We want the strain along [001] under uniaxial stress at which Ta3SbO10 (Pmm2) has a minimum direct gap of 1.826 eV, within 0.009 eV. The calculations for this are done with PBEsol in VASP 6.6.1. The available settings are -1.2, 0, +1.2 and +2.4 %, and runs can only be done at these values.

Our first run is at 0 %. It gives 1.891 eV. We are above the target, and one run is not enough to know the direction. So the next run is at +1.2 %, and it gives 1.831 eV. We have hit the target of 1.826 eV closely enough, so no more runs are needed. In total the search took two runs.